**Finding the biaxial strain in the (0001) plane that gives HfNbN2 (P-6m2) a chosen mean nearest-neighbour distance**

At which biaxial strain in the (0001) plane does the mean nearest-neighbour distance of HfNbN2 (P-6m2) come to 2.246 Å, within 0.001 Å? Calculations with PET-OMat-S in UPET give the answer. Results can be looked up for the settings 0, +0.5, +1 and +1.5 %, but not for any intermediate setting.

Starting at 0 %, we obtain 2.242 Å.

We know that stretching a crystal usually moves its atoms apart. With the value too low, the next run uses +0.5 % and gives 2.246 Å.

This meets the target within the tolerance. In total the search took two runs.